### Screening the maximum zone-centre phonon frequency without LO shift of crystals of three elements

The question is which of 11 crystals of three elements has a maximum zone-centre phonon frequency without LO shift of 197 cm⁻¹, within 10 cm⁻¹. The maximum zone-centre phonon frequency without LO shift is calculated with PET-MAD-S 1.6+D3(BJ) in UPET, one candidate at a time.

Values of the bulk modulus, known from earlier calculations, are given for each candidate in the table below.

| candidate | structure | bulk modulus (GPa) |
|---|---|---|
| Ca2NF | P-3m1 | 73.8 |
| Hg4Te3Se | R3m | 42.3 |
| MgSbSe3 | R-3 | 33.9 |
| Ru4SiGe3 | R3 | 159.0 |
| Ga2TeSe | P-6m2 | 26.3 |
| KNaSe | P4/nmm | 22.0 |
| Y4As2Se3 | P-6m2 | 64.1 |
| ZnHgS2 | P-4m2 | 67.3 |
| TiSiC2 | P6_3mc | 186.7 |
| Al3Sb2As | P3m1 | 56.6 |
| Al4SbAs3 | R3m | 64.9 |

Among crystals of three elements, a higher bulk modulus mostly goes with a higher maximum zone-centre phonon frequency without LO shift, according to earlier results. The search uses this trend to pick the next candidate.

Calculation starts with Al4SbAs3, whose maximum zone-centre phonon frequency without LO shift comes out at 381 cm⁻¹.

The next candidate, KNaSe, has a lower bulk modulus of 22.0 GPa, chosen because the last result was too high. Its result is 203 cm⁻¹.

This crystal is the one sought, which ends the search after two runs.